## Finding a crystal with a wanted maximum zone-centre phonon frequency without LO shift among crystals of three elements

The task is to find which of 16 crystals of three elements comes to a maximum zone-centre phonon frequency without LO shift of 147.31 cm⁻¹, allowing 20.00 cm⁻¹. The candidates are calculated with SevenNet-l3i5 in SevenNet, one at a time. Each candidate's mean atomic mass is known in advance and appears in the table below.

\begin{tabular}{lr}
\hline
candidate & mean atomic mass (u) \\
\hline
AlCoNi (half-Heusler) & 48 \\
Co3Ni2Pd5 (P3m1) & 83 \\
Ga5InAs6 (P31m) & 76 \\
Al2CoAg (P4/mmm) & 55 \\
La3Se4Br (C2/m) & 102 \\
Cu2IBr (Pmc2\_1) & 83 \\
NbAlCo2 (P4/mmm) & 59 \\
GaBiO3 (R-3c) & 65 \\
Fe2Ag3Pd3 (P4mm) & 94 \\
Ti2MnCo (P4/mmm) & 52 \\
Sc3InO6 (Cm) & 35 \\
InTlTe2 (I4/mcm) & 144 \\
NbNi2Rh (P4/mmm) & 78 \\
MgZr2O5 (Cmcm) & 36 \\
Co3Ni3Pt2 (P4mm) & 93 \\
TiIr3O8 (C2/m) & 63 \\
\hline
\end{tabular}

For crystals of three elements, previous calculations suggest that a higher mean atomic mass usually goes together with a smaller value of the maximum zone-centre phonon frequency without LO shift. The search made use of this trend.

1. Ga5InAs6 is calculated first, with a result of 227.58 cm⁻¹.
2. This is too high, so the next candidate has a higher mean atomic mass: Co3Ni2Pd5, with 83 u. It gives 334.14 cm⁻¹.
3. Against the rule of thumb, Co3Ni2Pd5 gives a value further from the target. So the mean atomic mass is only a rough guide, and more candidates are tried. Since the result is above the target, a crystal with a higher mean atomic mass is chosen next. This is Fe2Ag3Pd3, whose mean atomic mass is 94 u, and it gives 205.44 cm⁻¹.
4. A straight line through the two latest results points to a mean atomic mass near 99 u. The remaining candidate closest to this is La3Se4Br (102 u). The calculation yields 203.78 cm⁻¹.
5. The value is too high. The next choice is therefore InTlTe2, which has a higher mean atomic mass of 144 u, and its result is 163.06 cm⁻¹.

With this value inside the tolerance, this crystal is the one that was looked for.